Task: which of 13 films with (11-20) faces has an ionisation energy of 5.53 eV, within 0.05 eV? We calculate the ionisation energy with LDA in GPAW, one candidate at a time. Structure relaxation was a separate step. It used another method, PBE. Earlier calculations give the band gap of each candidate. The table lists them.

| candidate | crystal structure | film | band gap (eV) |
|---|---|---|---|
| GaAlN2(11-20) | P3m1 | 4.8 Å | 1.5 |
| MgZnO2(11-20) | R3m | 8.2 Å | 1.8 |
| In2B2P3N(11-20) | – | 7 Å, N at the surface | 0.8 |
| CdPbTeSe(11-20) | R3m | 8.7 Å | 1.6 |
| MgCdTe2(11-20) | R3m | 9.3 Å | 1.7 |
| InAlN2(11-20) | R3m | 10.0 Å | 0.8 |
| InSb(11-20) | wurtzite | 9.4 Å | 0.9 |
| CdHgSeS(11-20) | – | 8 Å, Se at the surface | 0.9 |
| SiGe4Sn(11-20) | P3m1 | 6.2 Å, H-capped | 1.1 |
| LiNbO2(11-20) | P6_3/mmc | 7.3 Å | 0.3 |
| MgTe(11-20) | wurtzite | 11.5 Å | 2.4 |
| In2AsP(11-20) | R3m | 8.6 Å | 1.0 |
| AlInP2(11-20) | R3m | 10.1 Å | 1.1 |

This rule holds for films with (11-20) faces in earlier results: if the band gap is larger, the ionisation energy is mostly higher too. It guides the search.

First we calculate In2B2P3N(11-20). Its ionisation energy is 4.90 eV. This is too low. So we pick a crystal with a larger band gap: AlInP2(11-20), with 1.1 eV. It gives 5.56 eV. This value is close enough to 5.53 eV. We have found our crystal.